We are looking for a crystal among 10 crystals with the Heusler structure that contain iron whose transverse speed of sound is 3.9 km/s, give or take 0.1 km/s. Each candidate is calculated separately with PBEsol in VASP.

Earlier calculations give the volume per atom for each of the candidates, as listed below.

| candidate | volume per atom (Å³) |
|---|---|
| NbGaFe2 | 12.5 |
| TiFe2Sn | 13.2 |
| TiTaFe2 | 13.1 |
| Fe2CoRh | 12.1 |
| ZrFe2Sn | 14.6 |
| AlFe2Mo | 12.1 |
| FeOs2Sn | 14.8 |
| CrAlFe2 | 11.0 |
| FeRu2Pb | 15.2 |
| VGaFe2 | 11.2 |

Earlier results for crystals with the Heusler structure that contain iron show that those with a larger volume per atom mostly have a lower transverse speed of sound. We use this to guide the choice.

For AlFe2Mo, the first crystal we try, the result is 3.0 km/s.

Too low. We pick CrAlFe2, whose volume per atom is smaller at 11.0 Å³, and obtain 4.1 km/s.

The last two results give a linear estimate of about 11.2 Å³ for the volume per atom. Of the crystals still left, VGaFe2 is closest at 11.2 Å³. Its result is 3.9 km/s.

With this result, the crystal we were after has been found.